We searched for the share of Ga replaced by In at which GaAs (zinc blende) had a volume per atom of 24.5 Å³, allowing a deviation of 0.3 Å³. All runs used PBE+D3(BJ) in CP2K 2026.2. We restricted ourselves to 0, 25, 50, 75 and 100 %, because no calculations could be carried out at any other setting.

As a starting point we chose 50 %. The result was 25.9 Å³. The value was above the target, but a single run did not show the direction to move in. We tried 0 % next and got 23.1 Å³. A straight line through the last two runs reached the target at about 25 %. The nearest setting available was 25 %, which gave 24.6 Å³. That result fell within the tolerance of the target, and we ended the search after three runs.